# Films that contain tin: identification of a crystal with a specified work function

Target: work function of 4.37 eV, within 0.03 eV, among 12 films that contain tin. Method PBE, program VASP, one candidate per run. For reference, the mean nearest-neighbour distance of each candidate, known from previous calculations, is tabulated here.

```
candidate          crystal structure                     film  mean nearest-neighbour distance (Å)
CaZrCu2Sn2(11-20)                R3m                    6.7 Å                                 2.69
In3Sn2(110)                     C2/m                   13.8 Å                                 3.08
Ni3Sn(100)                      Pmmn                    4.3 Å                                 2.52
TiCuSn(10-10)                 P6_3mc                   11.5 Å                                 2.67
Ge4Sn3Pb(100)                      –  11 Å, Pb at the surface                                 2.76
Cu3Sn(0001)                 P6_3/mmc                    4.3 Å                                 2.63
Hf5Si4Sn6(0001)                    –  13 Å, Si at the surface                                 2.79
Ni2Pd2Si3Sn(010)                   –  11 Å, Sn at the surface                                 2.39
SnSb(110)                     P4/mmm                    8.7 Å                                 2.95
PdSn4(001)                      Ccce                    6.5 Å                                 2.67
Sn2SbCl(11-20)                  R-3m                    6.7 Å                                 2.94
SnSiO4(100)                       C2                    5.0 Å                                 1.74
```

The selection was guided by earlier results for films that contain tin, according to which those with a larger mean nearest-neighbour distance mostly have a smaller work function.

In3Sn2(110) is calculated first: 3.94 eV. The value falls short of the target. A smaller mean nearest-neighbour distance is chosen, that of Sn2SbCl(11-20) (2.94 Å), giving 4.24 eV. Since the result is too low, Hf5Si4Sn6(0001) follows, its mean nearest-neighbour distance being smaller at 2.79 Å. It gives 3.77 eV. Hf5Si4Sn6(0001) does not follow the rule of thumb: its result moved away from the target. Factors besides the mean nearest-neighbour distance matter. Search continued. To raise the value, Cu3Sn(0001) is calculated (mean nearest-neighbour distance 2.63 Å, smaller): 4.36 eV. This result meets the target of 4.37 eV, so the crystal sought has been found, after four runs.